For AlGaO3 (C2/m), the strain along [100] under uniaxial stress required for a band gap of 3.309 eV within 0.004 eV is located by successive PBEsol runs in VASP. Calculations are available only at the following settings: -1.6, -0.8, 0, +0.8 and +1.6 %.

The first setting, 0 %, yields 3.333 eV.

Too high. To determine the trend, a second run is made at +1.6 %, yielding 3.290 eV.

The linear estimate is +0.89 %. The nearest setting, +0.8 %, is calculated next and gives 3.311 eV.

This agrees with the target within the tolerance. The search ends after three runs.